At which share of Te replaced by Se does CdTe (zinc blende) have a bulk modulus of 40.4 GPa? A deviation of up to 0.5 GPa is accepted. The search uses PBE calculations run in GPAW. Only the settings 0, 25, 50, 75 and 100 % are available for runs.

At 25 %, the first run gives 37.9 GPa.

This is below the target. A second point is needed to see the trend. It is taken at 50 % and gives 40.2 GPa.

The tolerance is met. The search concludes with two runs in total.